# Identification of a crystal with a given ionisation energy among films with (110) faces

The question considered here is which of 13 films with (110) faces has an ionisation energy of 5.3 eV, within 0.1 eV. The ionisation energy is calculated for one candidate at a time with HSE06 in VASP. Before these calculations, the structures were relaxed with a different method, PBEsol. The band gap of each candidate, known from earlier calculations, is listed in the table below.

<table>
<tr><th>candidate</th><th>crystal structure</th><th>film</th><th>band gap (eV)</th></tr>
<tr><td>Al2AsP(110)</td><td>–</td><td>8 Å, P at the surface</td><td>1.923</td></tr>
<tr><td>AlCuTe2(110)</td><td>I-42d</td><td>6.4 Å</td><td>0.751</td></tr>
<tr><td>ZnS(110)</td><td>zinc blende</td><td>15.2 Å</td><td>3.603</td></tr>
<tr><td>RbBr(110)</td><td>CsCl type</td><td>17.3 Å</td><td>4.658</td></tr>
<tr><td>SnS(110)</td><td>rock salt</td><td>8.1 Å</td><td>1.308</td></tr>
<tr><td>AlN(110)</td><td>rock salt</td><td>7.2 Å</td><td>1.910</td></tr>
<tr><td>HfTiO4(110)</td><td>I4_1md</td><td>9.4 Å</td><td>4.636</td></tr>
<tr><td>GaAs(110)</td><td>zinc blende</td><td>6.0 Å</td><td>0.795</td></tr>
<tr><td>LiH(110)</td><td>rock salt</td><td>14.1 Å</td><td>4.014</td></tr>
<tr><td>PbTe(110)</td><td>rock salt</td><td>9.2 Å</td><td>1.349</td></tr>
<tr><td>AgCl(110)</td><td>rock salt</td><td>9.6 Å</td><td>2.420</td></tr>
<tr><td>KF(110)</td><td>–</td><td>11 Å, K at the surface</td><td>6.221</td></tr>
<tr><td>ZnO(110)</td><td>rock salt</td><td>9.1 Å</td><td>1.565</td></tr>
</table>

Among films with (110) faces, a larger band gap has generally gone together with a higher ionisation energy in earlier results, and the search makes use of this.

The first candidate is ZnS(110), for which the ionisation energy comes out as 6.8 eV. A smaller band gap is called for, as the last value was too high. For SnS(110), with a band gap of 1.308 eV, the calculation gives 4.9 eV. According to a linear estimate, a band gap of approximately 1.791 eV should meet the target. The nearest of the remaining crystals is AlN(110), whose band gap is 1.910 eV, and the calculation gives 5.3 eV. Since this result is within the tolerance, the crystal in question is the one looked for.